**Selection by formation energy within a set of crystals of space group Pmn2_1**

The goal is to find, among 11 crystals of space group Pmn2_1, a crystal with a formation energy of -2.52 eV/atom. A deviation of 0.09 eV/atom is accepted. The formation energy of each candidate is computed separately with PBEsol in the unnamed plane-wave code. The candidates and their mean nearest-neighbour distances, known from earlier calculations, are shown in the table below.

| candidate | mean nearest-neighbour distance (Å) |
|---|---|
| Ge7C | 2.230 |
| Zr2SO3 | 2.236 |
| TiCrO4 | 1.880 |
| In2SbAs | 2.679 |
| Ga2SbAs | 2.495 |
| TaWO4 | 1.986 |
| NiPdGe2 | 2.405 |
| TiGeO4 | 1.902 |
| Al2SbAs | 2.507 |
| NiPdSiGe | 2.361 |
| TiMnO4 | 1.905 |

The choice of candidates follows a trend seen in earlier results for crystals of space group Pmn2_1. In these, a larger mean nearest-neighbour distance usually comes with a higher formation energy.

Candidate one is Ge7C. Its calculated formation energy is 0.33 eV/atom. The target is lower than this result. A candidate with a smaller mean nearest-neighbour distance is therefore chosen. TiCrO4, at 1.880 Å, gives -2.48 eV/atom. The tolerance is met by this crystal. The search took two runs in total.